For Al2CuRh (P4mm), the aim is to find the biaxial strain in the (001) plane at which the strain normal to the plane comes to -0.7 % within 0.2 %. Calculations with PBE, carried out in GPAW 26.7.0, settle the matter. Only the settings -2, -1, +1 and +2 % are open to calculation, which means that the value in question has to be located within this fixed set.

The first run, at -1 %, gives 0.9 %. It is known that a crystal that is stretched in a plane usually gets thinner across it. With the current value too high, this fixes the side on which the search must continue, and the run with +2 % returned -1.4 %. The last two runs, joined by a straight line, suggest that the target is reached at about +1.1 %. We therefore take +1 %, the nearest setting, and obtain -0.8 %. The value is within the tolerance, so the search stops at this point.

The table below summarises the full sequence of runs just described, from the first to the last.

```
strain (%),normal strain (%)
-1,0.9
2,-1.4
1,-0.8
```